Calculations with revPBE in GPAW are used to find, among 11 crystals of four elements, one with a density of 3.5 g/cm³ within 0.2 g/cm³. Each calculation treats a single candidate. The following table lists the candidates together with the mean atomic mass of each, already known.

| candidate | mean atomic mass (u) |
|---|---|
| ScAl2GaO6 (R3) | 26.46 |
| Li2TaSbO6 (R3) | 41.26 |
| LiMgPtSn (F-43m) | 86.26 |
| LuAlGa2O6 (R3) | 43.74 |
| AlGaInN3 (Imm2) | 42.26 |
| SrCaSn2O6 (Fm-3m) | 46.11 |
| Ta2NbVC2 (P3m1) | 88.30 |
| MgPb2SeS2 (Immm) | 96.97 |
| AlInCu2O4 (P-3m1) | 41.61 |
| InBAsP (R3m) | 57.88 |
| AlBPN (P3m1) | 20.69 |

In earlier results for crystals of four elements, the mean atomic mass and the density mostly rise together, a higher mean atomic mass corresponding to a higher density. This trend directs the search. AlGaInN3 is calculated first and gives 6.6 g/cm³. The result exceeds the target. The next candidate is therefore ScAl2GaO6, whose mean atomic mass is lower at 26.46 u. Its result is 4.4 g/cm³. Since the value is too high, the search moves to a lower mean atomic mass and takes AlBPN (20.69 u), which yields 2.9 g/cm³. No match was found. The mean atomic mass of the wanted crystal should fall between 20.69 u and 26.46 u, judging by the results so far and the guiding rule, and no candidate left untried lies in that interval. Among the crystals computed in three runs, AlBPN came closest, with 2.9 g/cm³.